**Locating a desired Debye temperature among crystals of three elements**

The aim was to identify which of 12 crystals of three elements had a Debye temperature of 127.13 K within 10.00 K. Candidates were calculated one after the other with PET-OMAD-S in UPET.

Each candidate is listed below together with its known mean atomic mass.

<table>
<tr><th>candidate</th><th>structure</th><th>mean atomic mass (u)</th></tr>
<tr><td>Hf4InAg</td><td>C2/m</td><td>156.1</td></tr>
<tr><td>Ca4Bi2O</td><td>I4/mmm</td><td>84.9</td></tr>
<tr><td>InAuTe2</td><td>R3m</td><td>141.7</td></tr>
<tr><td>NbSnC2</td><td>P-3m1</td><td>58.9</td></tr>
<tr><td>MgSnN2</td><td>R3m</td><td>42.8</td></tr>
<tr><td>ZrTaCu2</td><td>P-6m2</td><td>99.8</td></tr>
<tr><td>VInFe2</td><td>Heusler</td><td>69.4</td></tr>
<tr><td>NbAsP</td><td>C2/m</td><td>66.3</td></tr>
<tr><td>TaNbN</td><td>P3m1</td><td>96.0</td></tr>
<tr><td>SnPbSe2</td><td>R-3m</td><td>121.0</td></tr>
<tr><td>La4PS3</td><td>Pm-3m</td><td>85.3</td></tr>
<tr><td>HgRhPb4</td><td>I422</td><td>188.7</td></tr>
</table>

For crystals of three elements, earlier results indicated that the Debye temperature was mostly lower when the mean atomic mass was higher. The choice of candidates followed this trend. We began with VInFe2, which gave 421.57 K. As the result was too high, Hf4InAg followed, with a higher mean atomic mass of 156.1 u. It gave 187.39 K. A linear estimate based on the last two results gave a mean atomic mass of about 178.4 u. The candidate HgRhPb4, with 188.7 u, was closest and resulted in 127.83 K. This crystal was therefore identified as the one sought, and the search ended after three runs.